What strain along [100] under uniaxial stress brings the volume per atom of La3NbO7 (Cmcm) to 15.014 Å³? We accept anything within 0.008 Å³ and find it with r2SCAN calculations in VASP. The list of possible settings is short: -2.4, -1.2, 0, +1.2 and +2.4 %. Nothing outside that list can be run.

A first run at +1.2 % gives 14.974 Å³.

The value so far is too low. We know that stretching a crystal usually gives it more volume, so the next setting should be on the side this points to. That is +2.4 %, and it gives 15.010 Å³. That is within the tolerance of the target, so the search ends here.